# Searching single layers for a target electron affinity

Using PBE in GPAW, we go through 14 single layers one by one, looking for an electron affinity of 5.074 eV within 0.070 eV. The geometries come from an earlier relaxation with PBEsol.

We already have the band gap for all candidates from earlier calculations. Here they are:

```
candidate   band gap (eV)
BePS3               2.068
TiPtSe2S2           0.219
HgPSeS2             1.779
Hf3TeSe2S3          0.508
Zr4TeSe3S4          0.308
ZrHfSn2S8           0.226
HfSe2               0.501
CrBr2Cl             1.673
HfSn3S8             0.978
Bi2Se3              1.159
KBiCl4              2.703
MgHgBr4             2.298
AlGaP2S6            1.458
SnSeO4              3.469
```

In earlier results for single layers, the ones whose band gap is larger mostly have an electron affinity that is smaller, so the band gap is a useful guide here.

First up is BePS3, with an electron affinity of 3.928 eV. Too low a value calls for a smaller band gap. The candidate HfSe2, with 0.501 eV, is calculated next and gives 4.937 eV. The linear estimate from the last two results is a band gap of about 0.288 eV. We take Zr4TeSe3S4, at 0.308 eV the nearest one left, and get 5.082 eV. That matches the target of 5.074 eV, and the search ends after three runs.